**Selecting by formation energy from a set of crystals of four elements**

We look for a crystal with a formation energy of -1.2098 eV/atom, give or take 0.0700 eV/atom, among 13 crystals of four elements. The calculations use PBE in GPAW 26.7.0 and are done for one candidate at a time. The table below lists the mean nearest-neighbour distance for each candidate, taken from earlier calculations.

| candidate | structure | mean nearest-neighbour distance (Å) |
|---|---|---|
| K2OsH5Br | I4mm | 2.0393 |
| Hf2Ti2CN3 | Pmm2 | 2.1860 |
| Pt3Sn2TeS | R3m | 2.5219 |
| Sr2CaMgF8 | I4/mmm | 2.3292 |
| VNiSi2Ge2 | F222 | 2.6388 |
| BaGaNi2Si | I4mm | 2.5374 |
| TaNb3Ge2Se2 | C2 | 2.6297 |
| Zr2HfTiS8 | P-4m2 | 2.5175 |
| MnZnAl9W | P-6m2 | 2.6412 |
| BeCd3Te2Se2 | P3m1 | 2.6005 |
| Sr2CoIrO6 | I4/m | 2.1002 |
| TaNbAsP | Pmn2_1 | 2.5611 |
| HfGeN2O | Cm | 1.8718 |

Among crystals of four elements, a larger mean nearest-neighbour distance mostly goes with a higher formation energy, according to earlier results. This helps us choose the next candidate.

The first candidate is Hf2Ti2CN3, and its formation energy comes out as -1.4946 eV/atom.

This is too low, so we turn to a crystal with a larger mean nearest-neighbour distance: Sr2CaMgF8, with 2.3292 Å. It gives -3.7097 eV/atom.

The value for Sr2CaMgF8 is further from the target than before. This shows that the mean nearest-neighbour distance alone does not fix the result, and the search continues. Since the value is too low, we look for a larger mean nearest-neighbour distance. MnZnAl9W, at 2.6412 Å, gives 0.0022 eV/atom.

A straight line through the last two results puts the target at a mean nearest-neighbour distance of about 2.5393 Å. Of the remaining crystals, BaGaNi2Si comes nearest (2.5374 Å), and it gives -0.4334 eV/atom.

This is too high, so we turn to a crystal with a smaller mean nearest-neighbour distance: Zr2HfTiS8, with 2.5175 Å. It gives -1.2363 eV/atom.

That matches the target of -1.2098 eV/atom, and the search is complete.